### Finding the pressure that gives Zr2HfPb3Se9 (P3m1) a target lattice parameter c

For Zr2HfPb3Se9 (P3m1), the pressure is varied until the lattice parameter c comes to 9.4420 Å within 0.0200 Å. Runs use UPET 0.3.1 with PET-OMat-S. Calculations can be run at 0, 1, 2 and 4 GPa and at no other settings.

The search starts at 0 GPa with a result of 9.5204 Å. It is known that pressure usually shortens the lattice parameters. As the value so far is too high, 1 GPa is chosen next and yields 9.4376 Å. This is within the tolerance, so the search ends. Interpolated setting for exactly 9.4420 Å: about 0.95 GPa.